Among 12 crystals of space group P3m1, we look for a minimum optical phonon frequency of 105 cm⁻¹. A deviation of up to 5 cm⁻¹ is accepted. Candidates are calculated one by one with optB88-vdW, using CP2K. Earlier calculations give the mean nearest-neighbour distance of each candidate:

| candidate | mean nearest-neighbour distance (Å) |
|---|---|
| BaTiS3 | 2.60 |
| Pt2TeSe2S | 2.56 |
| ZrHfCN | 2.30 |
| AlGaInSb3 | 2.73 |
| YAlInN3 | 2.26 |
| W2Te3Se | 2.70 |
| AlInBiAs | 2.62 |
| Zn3HgSeS3 | 2.41 |
| ZrHfSe3S | 2.65 |
| Al2PN | 2.04 |
| GaIn2Sb2As | 2.71 |
| WTeS | 2.55 |

For crystals of space group P3m1, a larger mean nearest-neighbour distance mostly means a lower minimum optical phonon frequency. We use this to choose the next candidate.

We calculate Al2PN first. It gives 153 cm⁻¹. This is too high. So the next crystal should have a larger mean nearest-neighbour distance. We take YAlInN3, with mean nearest-neighbour distance 2.26 Å. It gives 101 cm⁻¹. This is the crystal we wanted. It took two runs.